At what share of N replaced by P does AlGa5N6 (Cm) reach a lattice parameter b of 3.19 Å, to within 0.02 Å? To find out, we run SevenNet-l3i5 calculations in SevenNet at several settings. Only the following settings are available for runs: 0, 16.7, 50, 83.3 and 100 %.

The first run, at 16.7 %, gives 3.26 Å. This is too high. To find out which way the value moves, we make a second run at 83.3 % and get 3.73 Å.

From the last two runs, a linear estimate lands at about 7 %. The closest setting we have is 0 %. There the value is 3.20 Å. Since the value is within the tolerance, the workflow stops at this point.